### Tuning the effective hole mass of CrMoO6 (single layer) by biaxial strain in its plane

Calculations with LDA, performed in CP2K 2026.2, are used to determine the biaxial strain in its plane at which CrMoO6 (single layer) attains an effective hole mass of 1.026 mₑ, within 0.006 mₑ. Runs are restricted to the settings -1, -0.5, 0, +0.5 and +1 %.

The first run, at 0 %, gives 1.052 mₑ. The result exceeds the target, but one run does not indicate the direction of change. A second run at −0.5 % gives 1.023 mₑ. This result lies within the tolerance, and the search ended. Interpolation between the runs places exactly 1.026 mₑ at about −0.448 %.